Among 12 crystals of space group I-42m, a crystal with a band gap of 2.33 eV, within 0.10 eV, is sought. Candidates are calculated one after the other with PBE in CP2K.

The mean nearest-neighbour distance of each candidate, as known from earlier calculations, is listed in the following table.

```
candidate   mean nearest-neighbour distance (Å)
KLaTi2O6                                   2.11
Cs3NbO8                                    1.94
KScNb2O6                                   2.13
Rb3NbO8                                    1.90
ZrHf3S8                                    2.51
K3NbO8                                     1.87
CsLuSn2O6                                  2.23
La2CrO6                                    2.01
Na3NbO8                                    1.78
Li2TiCu2S4                                 2.33
TiCu2HgS4                                  2.35
Al2GaInSb4                                 2.72
```

Earlier results for crystals of space group I-42m show that those with a larger mean nearest-neighbour distance mostly have a smaller band gap. This trend is used to guide the choice of candidates.

A first calculation was made for KLaTi2O6, giving 1.83 eV. Since the result was too low, La2CrO6 was chosen next for its smaller mean nearest-neighbour distance of 2.01 Å. A value of 2.35 eV was obtained. Since this crystal meets the target, it is taken as the result of the search, which required two runs.